We search for the pressure that brings the lattice parameter c of Ni3Sn2S2 (R-3m) to 13.2950 Å, with a tolerance of 0.0100 Å. Each run uses MACE-MPA-0 in MACE 0.3.16. The calculations can be set up for the following settings and no others: 0, 2.5, 5 and 7.5 GPa.

Starting at 0 GPa gives 13.4664 Å. The value so far is too high. Since pressure usually shortens the lattice parameters, the next run uses 2.5 GPa. It gives 13.3715 Å. Fitting a straight line to the last two results puts the target near 4.5 GPa. The run at 5 GPa, the nearest setting, gives 13.2909 Å. The value is close enough to the target, so the search ends after three runs.